# Adjustment of the biaxial strain in the (111) plane to reach a chosen minimum direct gap for KTaO3 (cubic perovskite)

This workflow searches for the biaxial strain in the (111) plane that brings the minimum direct gap of KTaO3 (cubic perovskite) to 2.67 eV (tolerance 0.02 eV). Each run is a PBE calculation in CP2K. No intermediate settings are available, as runs are limited to 0, +0.8, +1.6 and +2.4 %.

At 0 %, the initial run yields 2.91 eV. The first run used a setting at the end of the available range, and its result was too high. Only settings on one side therefore remain, and the next to try is +0.8 %, which gives 2.82 eV. Drawing a straight line through the two most recent points suggests about +2.13 %. The closest setting that can be used is +2.4 %, yielding 2.64 eV. With the target bracketed by +0.8 % and +2.4 %, the search continues at +1.6 %. The result is 2.73 eV. As the neighbouring settings +1.6 % and +2.4 % bracket 2.67 eV but both miss the tolerance, the search closes without a result. The nearest value is 2.64 eV, obtained at +2.4 %, and a straight line between the two results meets the target at approximately +2.13 %.